## Screening crystals that contain oxygen for a target band gap

To find which of 10 crystals that contain oxygen reaches a band gap of 3.538 eV within 0.100 eV, candidates are calculated in turn with revTPSS in VASP 6.6.1. All crystals were first relaxed with HSE06, and the calculations were then performed on the relaxed structures. The mean atomic mass is already known for each candidate and is listed in the following table.

| candidate | mean atomic mass (u) |
|---|---|
| ZrO2 (Pca2_1) | 41 |
| Ca4Bi2O (I4/mmm) | 85 |
| Ba2Al3GaO8 (P3) | 40 |
| ZnMoO4 (P2/c) | 38 |
| CaTiO3 (cubic perovskite) | 27 |
| Ca3SnO (Pm-3m) | 51 |
| Si2SnO6 (C222) | 30 |
| YCuO2 (R-3m) | 46 |
| MgGeO3 (R-3) | 29 |
| Ba2GaIn3O8 (P3) | 58 |

Earlier results for crystals that contain oxygen show that those with a higher mean atomic mass mostly have a smaller band gap. This trend guides the choice of the next candidate.

The first calculation, for MgGeO3, yields a band gap of 4.284 eV.

Since the last result is too high, ZnMoO4 is chosen next for its higher mean atomic mass of 38 u. The calculation gives 2.431 eV.

A straight line through the last two results puts the target at a mean atomic mass of about 33 u. Of the crystals left, Si2SnO6 comes nearest (30 u), and it gives 3.688 eV.

After three runs, the search ends without a match. The results so far, taken together with the rule that guided the search, indicate that the wanted crystal should have a mean atomic mass between 30 u and 38 u. None of the untried candidates falls in that range, however. The closest result was that of Si2SnO6, at 3.688 eV.